**Searching among crystals that contain gallium for a target band gap**

Using LDA in FLEUR MaX-R8.1, we calculate the band gap of 16 crystals that contain gallium one at a time until one comes to 2.35 eV, within 0.07 eV. Structural relaxation was carried out earlier with PBE+D3(BJ) and not repeated for these calculations. The candidates and their known mean atomic masses are as follows.

```
candidate          mean atomic mass (u)
Ga2TeSe (P-3m1)                   86.50
GaHgO2 (P4mm)                     75.58
GaInSe2 (P-3m1)                   85.62
Ga2TeSe (P-6m2)                   86.50
GaInSe2 (P6_3mc)                  85.62
Al2GaN3 (P-3m1)                   27.62
GaInSe2 (Pm)                      85.62
Ga3InSe2S2 (P3m1)                 68.26
AlGaO3 (R3m)                      28.94
Ga2SeS (P6_3mc)                   62.62
GaInS2 (P-3m1)                    62.17
GaInS2 (Pm)                       62.17
GaInTe2 (P-3m1)                  109.94
GaCuCl4 (C2/m)                    45.84
VGaSe2S2 (Pm)                     57.12
AlGaTeSe2 (R3m)                   76.45
```

We choose with a rule drawn from earlier results for crystals that contain gallium: a higher mean atomic mass mostly means a smaller band gap.

Our first choice is Ga2SeS. Its band gap is 0.97 eV.

The result lies below the target. We therefore move to Al2GaN3, with a lower mean atomic mass of 27.62 u, and obtain 2.37 eV.

This result is within the tolerance of the target value, so the search stops, having needed two runs.